### Finding the pressure that gives ZnS (wurtzite) a chosen minimum optical phonon frequency

Calculations with PBEsol in VASP determine the pressure that brings the minimum optical phonon frequency of ZnS (wurtzite) to 66.78 cm⁻¹ within 0.50 cm⁻¹. Only the settings 0, 2.5, 5 and 7.5 GPa are available for runs.

Run 1 at 7.5 GPa: 59.32 cm⁻¹.

Since the first run, at an extreme setting, fell short, the remaining candidates all lie on one side. 2.5 GPa gives 66.54 cm⁻¹.

That matches 66.78 cm⁻¹ within tolerance, and the search stops here, after two runs.